## How the share of Sn replaced by Ge must be set to reach the wanted mean nearest-neighbour distance in SnO2 (Pbcn)

Which share of Sn replaced by Ge gives SnO2 (Pbcn) a mean nearest-neighbour distance of 1.923 Å, within 0.005 Å? Runs with rev-vdW-DF2 in CP2K 2026.2 settle this. Only 0, 25, 50, 75 and 100 % may be used as settings for the runs.

Run 1 at 0 %: 2.068 Å. The first run, at the outermost setting, gave a value that is too high. With that, the search can only move in one direction. Next comes 25 %, with a result of 1.992 Å. A linear estimate from the last two runs puts the target near 48 %. We take the closest setting, 50 %, and obtain 1.922 Å. That is close enough to the target, so we stop here.

The following table sets out each run in turn, in the order in which the calculations were made.

| share replaced (%) | mean nearest-neighbour distance (Å) |
|---|---|
| 0 | 2.068 |
| 25 | 1.992 |
| 50 | 1.922 |